## Finding a crystal with a target density among crystals that contain sulfur

The question is which of 9 crystals that contain sulfur has a density of 5.64 g/cm³, within 0.07 g/cm³. The density is calculated for one candidate at a time with PBEsol in Quantum ESPRESSO 7.5.

The table below lists the mean atomic mass of each candidate, which is known in advance.

```
candidate   structure  mean atomic mass (u)
Y2MgS4         spinel                  47.2
Sn2SeS         P4/mmm                  87.1
Zn4S3O           P3m1                  46.7
Al2CdSO3         R-3m                  35.2
Sc2SeS         P4/mmm                  50.2
Zn5HgTe3S3       P3m1                  83.9
Ge4Se3S         Pm-3m                  69.9
Tl3AsS3           R3m                 112.0
Zn2HgSe2S        Imm2                  86.9
```

Earlier results for crystals that contain sulfur suggest that a higher mean atomic mass usually goes with a higher density, and we use that to guide the choice.

The first candidate is Y2MgS4, with a density of 3.26 g/cm³.

This is too low. Going to a higher mean atomic mass leads to Sn2SeS, at 87.1 u, which gives 5.79 g/cm³.

The linear estimate from the last two results is a mean atomic mass of roughly 84.7 u. Zn5HgTe3S3, with 83.9 u, is the closest of those left, and its result is 5.68 g/cm³.

That does it: Zn5HgTe3S3 gives 5.68 g/cm³, close enough to 5.64 g/cm³. The search took three runs.